# Screening crystals of space group Pm for a specified minimum optical phonon frequency

Task: search 14 crystals of space group Pm for a minimum optical phonon frequency of 48.5 cm⁻¹ within 4.0 cm⁻¹, running PET-MAD-S 1.6 in UPET 0.3.1 for one candidate at a time. Start from bulk modulus, known for each candidate from earlier calculations.

| candidate | bulk modulus (GPa) |
|---|---|
| Cu2Ag3PdSn2 | 92.7 |
| LiAg5Pb2 | 59.4 |
| Si2Sn3C3 | 114.1 |
| NaScAl4 | 61.7 |
| Ga6Sb3As2P | 57.4 |
| ScAl2GaN4 | 182.0 |
| Ti3MoSi3Ge | 136.9 |
| TiPt3Si3Ge | 145.9 |
| Al6Cu3Pt | 120.5 |
| Ga3In3Sb5P | 47.9 |
| Ge5SnTe6 | 27.6 |
| ScAlGa2N4 | 178.0 |
| HfGe5N8 | 165.0 |
| NaZrAl4 | 67.4 |

Guide: in earlier results for crystals of space group Pm, the minimum optical phonon frequency is mostly higher where the bulk modulus is higher. Candidate 1 is Ti3MoSi3Ge, which gives 118.2 cm⁻¹. The result is above the target, so we move to a lower bulk modulus and take Ga3In3Sb5P, at 47.9 GPa. Result: 38.3 cm⁻¹. By a straight line through the last two points, the target needs a bulk modulus near 59.3 GPa. LiAg5Pb2, with 59.4 GPa, is closest among the rest and yields 49.0 cm⁻¹. So LiAg5Pb2 is the crystal sought: 49.0 cm⁻¹, found after three runs.